# Matching a target Fermi velocity within crystals of two elements

Candidates from 9 crystals of two elements are calculated one by one with PBE in PySCF until one has a Fermi velocity of 7.49 ×10⁵ m/s within 0.20 ×10⁵ m/s. Prior to these calculations, the structures were relaxed with r2SCAN. The known mean atomic mass of the candidates is as follows:

```
candidate           mean atomic mass (u)
LiAl (Fd-3m)                        17.0
Pt3Sn (Cu3Au type)                 176.0
HfRu3 (Cu3Au type)                 120.4
AlCo (CsCl type)                    43.0
HfRh3 (Cu3Au type)                 121.8
CdTe (rock salt)                   120.0
HgTe (P6_3/mmc)                    164.1
SiSn (rock salt)                    73.4
PdSb (NiAs type)                   114.1
```

The choice uses the trend found earlier for crystals of two elements: a higher mean atomic mass mostly comes with a lower Fermi velocity. The search begins with SiSn, with a Fermi velocity of 12.93 ×10⁵ m/s. Since the result is too high, we turn to a higher mean atomic mass and take HgTe (164.1 u). It gives 2.60 ×10⁵ m/s. From the last two results, a straight line suggests a mean atomic mass of about 121.2 u. HfRh3, with 121.8 u, is nearest among the rest and gives 4.30 ×10⁵ m/s. Since the result is too low, we turn to a lower mean atomic mass and take PdSb (114.1 u). It gives 7.56 ×10⁵ m/s. It is thus the crystal sought, identified after four runs.